A search among crystals of space group C222 for a chosen net spin moment per atom

Of 11 crystals of space group C222, the aim was to identify one with a net spin moment per atom of 0.47 μB, to within 0.02 μB. The net spin moment per atom was obtained with PBE+U in VASP 6.6.1, candidate by candidate.

For each candidate, the volume per atom from earlier calculations is collected in the table below.

| candidate | volume per atom (Å³) |
|---|---|
| Mn7Fe4CuO16 | 11.4 |
| Eu2Pd3IrSi4 | 18.2 |
| NaCoGe2O6 | 16.5 |
| CrCuSi2O6 | 14.6 |
| Fe3CoSb8O16 | 16.5 |
| Mn7Cr4CoO16 | 11.4 |
| Cr3Co9O16 | 10.5 |
| BaSr2V6O18 | 15.8 |
| CoAgSn2O6 | 20.2 |
| Lu3ScV4O16 | 12.8 |
| Mn3ZnCr8O16 | 11.2 |

Earlier results for crystals of space group C222 showed that those with a larger volume per atom mostly had a smaller net spin moment per atom, and this guided the choice of candidates.

The search began with CrCuSi2O6, which gave 0.30 μB. To bring the value up, the search moved to a smaller volume per atom: Lu3ScV4O16, with 12.8 Å³, gave 0.00 μB. The calculation for Lu3ScV4O16 did not follow the rule of thumb and led away from the target, so the volume per atom was not the only factor. Further candidates were then tried. Since the result was too low, the next candidate was chosen with a smaller volume per atom. This was Mn3ZnCr8O16 (11.2 Å³), which gave 0.18 μB. The result was too low. A candidate with a smaller volume per atom was therefore chosen, Cr3Co9O16 at 10.5 Å³, and it gave 0.46 μB. It was thus the crystal the search had aimed at, and no further candidates were examined.